Searching crystals that contain lanthanum for a target band gap

I looked for a crystal among 9 crystals that contain lanthanum with a band gap of 1.875 eV, give or take 0.100 eV. Each candidate was calculated in turn with LDA in CP2K. The crystal structures were relaxed with PBEsol before these calculations.

I had the mean atomic mass for every candidate beforehand. Here it is:

```
candidate	structure	mean atomic mass (u)
La2BiSb3	Aem2	142.01
LaYSc2O6	Cm	41.37
NaLaTiSnO6	P4mm	42.45
LaYScBiO6	Pm	57.77
La2O3	Ia-3	65.16
La2MnSb4	P-4m2	117.11
La2NiSnO6	P4/mmm	55.12
NaLaZn3CdP4	Pm	59.43
NaLaCd4P4	P2/m	73.54
```

Earlier results for crystals that contain lanthanum show that those with a higher mean atomic mass mostly have a smaller band gap. I used this to guide the choice. I started with La2BiSb3, which gives 0.000 eV. Too low. I moved to NaLaCd4P4, whose mean atomic mass is lower at 73.54 u, and got 0.673 eV. Below the target, so I went to a lower mean atomic mass. NaLaTiSnO6 (42.45 u) gives 1.828 eV. That is close enough to 1.875 eV, so the search ends with this crystal.